Here we search for the share of Ca replaced by Ag that brings the mean nearest-neighbour distance of Ca (fcc) to 3.24 Å, to within 0.04 Å. Each trial is a calculation with PET-OMat-S in UPET. Only 0, 25, 50, 75 and 100 % are available as settings for the runs, and any answer must be chosen from among them.

The first run is made at 75 % and gives a value of 3.12 Å.

So far the result is too low. With only one point we do not know which way the setting should move, so a second run at 50 % follows, giving 3.22 Å.

This is close enough to 3.24 Å to count as a match, so no further runs are needed. In total we made two runs.